Goal: a density of 8.9 g/cm³, within 0.3 g/cm³, among 16 crystals of two elements. Candidates are run singly with PBE+D3(BJ) in ABINIT. Mean atomic mass is already known for each candidate:

```
candidate  structure  mean atomic mass (u)
TaRu          P4/mmm                141.01
TiAu         WC type                122.42
LaN           P4/nmm                 76.46
SnSe2      CdI2 type                 92.22
NbTe         WC type                110.25
TiTe2      CdI2 type                101.02
TiSi            Cmmm                 37.98
LiO           P4/mmm                 11.47
NbAl3         I4/mmm                 43.46
TiRh          P4/mmm                 75.39
TiSi2           Cmcm                 34.68
WSi2          I4/mmm                 80.00
TiB2          P6/mmm                 23.16
FeO        rock salt                 35.92
CdSe        wurtzite                 95.69
ZrB2          P6/mmm                 37.61
```

The choice is guided by earlier results for crystals of two elements: where the mean atomic mass is higher, the density is mostly higher as well. Candidate one, LaN, yields 7.2 g/cm³. The value is too low. CdSe, whose mean atomic mass is higher at 95.69 u, gives 5.6 g/cm³. CdSe does not follow the rule of thumb. Its result moved away from the target, so mean atomic mass alone does not decide. TaRu follows, chosen for its higher mean atomic mass of 141.01 u. Result: 15.1 g/cm³. From a straight line through the last two points, the target lies at a mean atomic mass of roughly 111.43 u. NbTe, with 110.25 u, comes closest and gives 8.7 g/cm³. With this result inside the tolerance, this crystal is the answer. The search ends.